# ZnTe (wurtzite): the biaxial strain in the (0001) plane that gives a wanted phonon-limited electron mobility at 300 K

Using VASP and r2SCAN, we sought the biaxial strain in the (0001) plane at which the phonon-limited electron mobility at 300 K of ZnTe (wurtzite) comes to 1226.55 cm²/(V s), with a tolerance of 10.00 cm²/(V s). For the mobility, the bands were fitted to HSE06 in VASP, and the electron–phonon couplings come from a GGA in Quantum ESPRESSO. We can run at -1.2, 0, +1.2 and +2.4 % and at no other setting.

First result: 1093.46 cm²/(V s), at +1.2 %.

That is too low, and one run does not show which way to go, so a second run follows at -1.2 %. It gives 1223.17 cm²/(V s). The result is within tolerance, which ends the search after two runs.